Search over biaxial strain in the (001) plane for a target density in Nb2AsP (Imm2)

For Nb2AsP (Imm2), we searched for the biaxial strain in the (001) plane at which the density equals 7.437 g/cm³ to within 0.008 g/cm³, using PBEsol as implemented in CP2K. The setting can take only the values -2.25, -1.5, -0.75 and 0 %, and no other values were available for the calculations.

At 0 %, the first calculation yields 7.277 g/cm³. At this point the value is too low. It is known that stretching a crystal usually lowers its density. Following this, we chose -1.5 %, which gives 7.384 g/cm³. The linear estimate based on the last two runs is about -2.24 %. At -2.25 %, the nearest setting available, the result is 7.434 g/cm³. The result falls within the tolerance, which completes the search after three runs.